Target: a minimum direct gap of 1.94 eV for SnO (P4/nmm), within 0.05 eV. Setting varied: number of layers. Method: rev-vdW-DF2 in VASP. Only the settings 1, 2, 3 and 4 layers can be used here, so any value in between has to be judged from these runs.

Starting at 2 layers, we obtain 2.19 eV.

That is too high, and a single run does not tell us which way to move. A second run at 3 layers gives 1.93 eV.

That result is close enough to the target, and the search ends.